We look for the share of Pb replaced by Hf that brings the volume per atom of Si3Pb3N8 (C2) to 12.863 Å³ within 0.080 Å³, calculating with PET-MAD-S 1.6 in UPET. Within this protocol, a run can be made at each of 0, 33.3, 66.7 and 100 %, and at no setting outside this list.

At 33.3 %, the starting point, the calculation gives 12.642 Å³. Since the result is too low and the direction of change is not yet known, a second setting, 100 %, is tested. It gives 11.639 Å³.

Since the step led away from the target, the direction is reversed and 0 % is tried. It yields 13.047 Å³. The target of 12.863 Å³ is bracketed by the neighbouring settings 0 % and 33.3 %, but it is reached by neither of them within the tolerance. The smaller deviation belongs to 0 %, with 13.047 Å³. Drawing a straight line between the two results, the target would lie at about 15 %.